My question here is which of 9 indium vacancies in crystals that contain phosphorus reaches a defect formation energy of -0.37 eV, with a tolerance of 0.09 eV. I answered it by calculating candidates one after another with PET-OMAD-S in UPET. The following table summarises the outward shift of the neighbours of each candidate, taken from calculations carried out earlier.

```
candidate   crystal structure                                               defect  mean outward shift of neighbours (Å)
Ga2In2As3P               P3m1          In vacancy (next to 4 As), cell of 31 atoms                                 -0.40
In4As3P                  Cmm2           In vacancy (site 4 of 4), cell of 31 atoms                                 -0.38
AlIn5P6                    Cm           In vacancy (site 2 of 5), cell of 23 atoms                                 -0.15
GaIn2AsP2                P3m1  In vacancy (next to 3 As and 1 P), cell of 23 atoms                                 -0.26
Ga3In4AsP6                 Cm           In vacancy (site 2 of 4), cell of 27 atoms                                 -0.21
In3AsP2                  P3m1           In vacancy (site 6 of 6), cell of 35 atoms                                 -0.24
InBP2                     R3m                         In vacancy, cell of 27 atoms                                 -0.46
InP                 rock salt                         In vacancy, cell of 31 atoms                                  0.13
In2SbP                   P3m1  In vacancy (next to 1 P and 3 Sb), cell of 35 atoms                                 -0.54
```

Among indium vacancies in crystals that contain phosphorus, a larger outward shift of the neighbours has mostly gone together with a higher defect formation energy in earlier results, and I let this guide my choice.

For the In vacancy in Ga3In4AsP6, the first candidate, I obtain 4.03 eV. Too high. The next choice is therefore the In vacancy in InBP2, with a smaller outward shift of the neighbours of -0.46 Å. Its result is -0.32 eV. The search is over: this is the crystal that meets the target of -0.37 eV.